## Gallium vacancies screened for a target defect formation energy

Which of 10 gallium vacancies has a defect formation energy of 1.958 eV, within 0.200 eV? The defect formation energy is calculated with PBE in VASP, one candidate at a time.

Values of outward shift of the neighbours for the candidates are known from earlier calculations and are given in the following table.

| candidate | crystal structure | defect | mean outward shift of neighbours (Å) |
|---|---|---|---|
| GaIn3Sb2As2 | R3m | Ga vacancy, cell of 31 atoms | -0.3 |
| AlGa4InSb6 | P3m1 | Ga vacancy (site 1 of 4), cell of 35 atoms | -0.3 |
| Ga2In3As5 | Cm | Ga vacancy (site 2 of 2), cell of 29 atoms | -0.2 |
| GaInSb2 | R3m | Ga vacancy, cell of 27 atoms | -0.3 |
| AlGa4InN6 | P3m1 | Ga vacancy (site 2 of 4), cell of 35 atoms | 0.3 |
| AlGa2P3 | P3m1 | Ga vacancy (site 1 of 2), cell of 23 atoms | -0.1 |
| AlGaInP3 | P3m1 | Ga vacancy (site 1 of 2), cell of 35 atoms | 0.0 |
| ZnGa2Te4 | I-4 | Ga vacancy (site 2 of 2), cell of 34 atoms | -0.5 |
| Al2Ga4Sb3P3 | P-4m2 | Ga vacancy (site 1 of 2), cell of 23 atoms | -0.4 |
| Al2GaN3 | Cm | Ga vacancy (site 1 of 2), cell of 35 atoms | 0.2 |

Among gallium vacancies, earlier results indicate that a larger outward shift of the neighbours mostly goes with a higher defect formation energy. The choice of candidates was guided by this.

For the Ga vacancy in AlGaInP3, taken first, the defect formation energy is found to be 4.274 eV. This is too high, so a crystal with a smaller outward shift of the neighbours is taken next: the Ga vacancy in GaIn3Sb2As2, with -0.3 Å. It gives 2.233 eV. Above target, hence a candidate with a smaller outward shift of the neighbours: the Ga vacancy in Al2Ga4Sb3P3 (outward shift of the neighbours -0.4 Å) gives 2.332 eV. Contrary to expectation, the Ga vacancy in Al2Ga4Sb3P3 lies further from the target. So the outward shift of the neighbours alone does not decide the outcome, and the search goes on. Since the result is too high, the Ga vacancy in ZnGa2Te4 follows, its outward shift of the neighbours being smaller at -0.5 Å. It gives 2.015 eV. This result meets the target of 1.958 eV, so the crystal sought has been found, after four runs.